Setting the mean nearest-neighbour distance of SrF2 (fluorite) by variation of pressure

The question is at which pressure the mean nearest-neighbour distance of SrF2 (fluorite) reaches 2.4827 Å, within 0.0050 Å. Calculations with MS2 in VASP 6.6.1 are used to answer it. Calculations could be carried out only at the following settings: 0, 3, 6 and 12 GPa.

The series began at 0 GPa, with a result of 2.5140 Å.

The present result is too high, and because pressure usually brings the atoms closer together, the appropriate side of the range is clear. The next run, at 3 GPa, returned 2.4823 Å.

The result agrees with the target of 2.4827 Å within the tolerance, so no further runs are needed. The search took two runs.